This section looks for the biaxial strain in the (001) plane that gives AlGaInP3 (Imm2) an in-plane stress of 2.16 GPa, within 0.20 GPa. All runs use MACE-MPA-0 in MACE 0.3.16. Calculations are available only at -2, -1, +1 and +2 %.

Run 1 is at -2 % and gives -2.25 GPa. A result that is too low calls for a change of setting. The change is chosen because more stretching needs more tensile stress. +1 % is taken next. It yields 1.07 GPa. By a straight line through the last two results, the target lies at about +2.0 %. Of the available settings, +2 % is nearest. It yields 2.06 GPa. The target of 2.16 GPa is reached within the tolerance. The search ends after three runs.

The table below lists all runs described above, in the order in which they were made.

```
strain (%)  in-plane stress (GPa)
-2                          -2.25
1                            1.07
2                            2.06
```